The question is which of 9 crystals of space group R3m has a minimum direct gap of 2.002 eV, within 0.090 eV. The minimum direct gap was calculated for one candidate at a time, with r2SCAN+D4 in the unnamed plane-wave code. These values refer to structures relaxed beforehand with r2SCAN.

The candidates and their known mean atomic masses are as follows.

```
candidate,mean atomic mass (u)
Ga2In3As3P2,77.06
ZnS,48.72
Cd2SeS,83.96
Zn2SeS,60.45
HgZnTe2,130.29
Be4CdSe2S3,40.26
CdSe,95.69
CdS,72.23
CdTe,120.00
```

Earlier results for crystals of space group R3m show that those with a higher mean atomic mass mostly have a smaller minimum direct gap, and this is used to guide the choice of candidates.

The first candidate is ZnS, with a calculated minimum direct gap of 2.762 eV.

The value is too high. Moving to a higher mean atomic mass, the next candidate was Ga2In3As3P2, with 77.06 u, and it gave 0.289 eV.

Draw a straight line through the last two points. It reaches the target at a mean atomic mass of roughly 57.43 u. Zn2SeS, at 60.45 u, is the closest match left. It gives 2.059 eV.

The result agrees with 2.002 eV, which identifies this crystal as the one sought.